The question addressed here is which pressure gives Al2GaBAs4 (Cm) a lattice parameter a of 26.7491 Å, with a tolerance of 0.0100 Å. The answer is obtained from PET-MAD-S 1.6 calculations in UPET. Runs can be carried out at 0, 1, 2 and 3 GPa only.

The first run, at 0 GPa, gives 26.8747 Å. With the value too high, the relation that pressure usually shortens the lattice parameters determines the side on which to continue. The run at 2 GPa returns 26.6718 Å. On a linear estimate from the last two runs, the target lies near 1.2 GPa. The closest setting available is 1 GPa, and the result there is 26.7536 Å. This result is within the tolerance, and the search ends after three runs.